## Electron affinity across films that contain carbon: looking for a match

Target: an electron affinity of 2.457 eV, within 0.100 eV, among 10 films that contain carbon. Calculations are PBEsol in Quantum ESPRESSO, one candidate per run. Here is the band gap of each candidate, as known from earlier work:

\begin{tabular}{lrrr}
\hline
candidate & crystal structure & film & band gap (eV) \\
\hline
GeSnPbC(11-20) & P3m1 & 4.0 Å & 0.4 \\
TiSiGeC(11-20) & P3m1 & 5.4 Å & 0.5 \\
SiC(10-10) & wurtzite & 13.3 Å, H-capped & 2.5 \\
Li2CN2(100) & I4/mmm & 5.5 Å & 3.4 \\
Si6SnC(11-20) & R3m & 3.7 Å & 0.2 \\
Si5Ge4C(100) & Imm2 & 3.7 Å & 0.7 \\
Y4SeC2S(11-20) & – & 7 Å, S at the surface & 0.8 \\
In2CO(11-20) & P-6m2 & 3.9 Å & 0.2 \\
ZnSiCS(11-20) & R3m & 8.2 Å & 0.8 \\
Rb2PdC2(11-20) & P-3m1 & 8.0 Å & 1.0 \\
\hline
\end{tabular}

I go by a trend among films that contain carbon: a larger band gap usually comes with a smaller electron affinity.

Candidate 1 is Li2CN2(100). Result: 1.458 eV. The result is below the target, so I picked SiC(10-10), with a smaller band gap of 2.5 eV. Result: 2.478 eV. Good enough: this crystal meets the target, and it took two runs.